Problem: at which strain along [010] under uniaxial stress does the effective hole mass of In2S3 (Cc) reach 1.002 mₑ, within 0.020 mₑ? I answer this with PBEsol calculations in VASP 6.6.1. For the calculations, I am limited to -4.5, -3, -1.5 and 0 %.

A first run at 0 % yields 0.605 mₑ. I began with the setting at the end of the range. The value there is too low, so the remaining candidates all lie on one side, and I continue with −3 %, which gives 0.896 mₑ. I draw a straight line through the last two results. It meets the target near −4.1 %, so I run at −4.5 %, the closest setting, and get 0.992 mₑ. This is within the tolerance, so the search ends here after three runs.